### Screening of crystals of two elements for a given elastic constant C44

This report covers a search among 8 crystals of two elements for an elastic constant C44 of 138.2 GPa within 4.0 GPa. Each candidate is calculated separately with PET-OMat-S+D3(BJ) in UPET.

Earlier calculations give the following values of volume per atom for the candidates.

| candidate | structure | volume per atom (Å³) |
|---|---|---|
| BaCl2 | P-62m | 29.27 |
| Si3N4 | P6_3/m | 10.44 |
| BP | R-3m | 11.46 |
| Sb2S3 | R-3m | 23.86 |
| InS | R3m | 26.16 |
| VI2 | CdI2 type | 30.59 |
| BeTe2 | Pa-3 | 22.12 |
| GaN | wurtzite | 11.51 |

Guiding rule, from earlier results for crystals of two elements: the volume per atom and the elastic constant C44 mostly move in opposite directions, so a larger volume per atom points to a lower elastic constant C44.

VI2 is calculated first and gives 9.6 GPa.

Too low. Moving to a smaller volume per atom, BP (11.46 Å³) is calculated and yields 139.6 GPa.

That matches the target of 138.2 GPa, so this crystal is the one sought. The search is complete after two runs.